This search looks for the biaxial strain in its plane that gives GaS (single layer) a mean nearest-neighbour distance of 2.3945 Å, allowing 0.0020 Å. All runs are done in GPAW 26.7.0 with RPBE. The available settings are restricted to -1.2, 0, +1.2 and +2.4 %.

Run 1 is made at +1.2 %. Result: 2.4071 Å.

0 % is chosen next because the value so far is too high and stretching a crystal usually moves its atoms apart. It gives 2.3941 Å. This meets the target of 2.3945 Å within the tolerance, and the search is complete after two runs.